## Search for a target longitudinal speed of sound among crystals of space group Cm

The question was which of 13 crystals of space group Cm had a longitudinal speed of sound of 4.5 km/s, within 0.1 km/s. I calculated the longitudinal speed of sound for one candidate at a time with MACE-MPA-0 in MACE.

The mean atomic mass of each candidate was already known and is listed below.

```
candidate      mean atomic mass (u)
GaInSb2                         107
Sc2TiSnO7                        33
YScAlInN4                        41
WMo2Si5Ge                        65
MgZn6CdO8                        41
Nb5Se3S                          82
Al2InAs3                         66
AlIn5As6                         88
AlIn3SbAsP2                      79
GaB5Sb3As3                       59
Na3Cu5O4                         38
SnPbBiSbCl2O4                    79
AlGaInP3                         51
```

For crystals of space group Cm, a higher mean atomic mass had mostly gone with a lower longitudinal speed of sound in earlier results. I chose candidates with that in mind.

My first pick was GaB5Sb3As3, with a result of 5.3 km/s. Since the value was too high, I went for Al2InAs3, with a higher mean atomic mass of 66 u. It came out at 5.0 km/s. The result was above the target, so the next candidate needed a higher mean atomic mass. I chose AlIn3SbAsP2 (79 u), which gave 4.5 km/s. That was within the tolerance of the target, so this crystal was the one I was looking for.